The aim is to find, among 10 crystals of three elements, one with a bulk modulus of 51.50 GPa, within 6.00 GPa. We calculate the bulk modulus for one candidate at a time with PBE in the unnamed plane-wave code. Here is the mean nearest-neighbour distance for each candidate, taken from earlier calculations.

| candidate | structure | mean nearest-neighbour distance (Å) |
|---|---|---|
| YAlIn2 | P4/mmm | 3.188 |
| In2AsP | C2 | 2.612 |
| LiTaO3 | Cmcm | 1.915 |
| Ga3AlN4 | Pm | 1.935 |
| In2AsP | I-42d | 2.610 |
| ZrPtSi | Pnma | 2.589 |
| TiTaC2 | P4/mmm | 2.197 |
| Pt8Si3Ge | P4/mmm | 2.496 |
| InAuSn2 | P-3m1 | 2.923 |
| TaSeO | Cmmm | 2.239 |

For crystals of three elements, earlier results point to a rule: a larger mean nearest-neighbour distance usually means a lower bulk modulus. That guides the choice of candidates.

The first candidate is TiTaC2, with a bulk modulus of 290.65 GPa. Too high. We move to a larger mean nearest-neighbour distance and try InAuSn2 (2.923 Å), which gives 39.51 GPa. Too low. We move to a smaller mean nearest-neighbour distance and try In2AsP (C2) (2.612 Å), which gives 53.62 GPa. This is the crystal the search was after, found after three runs.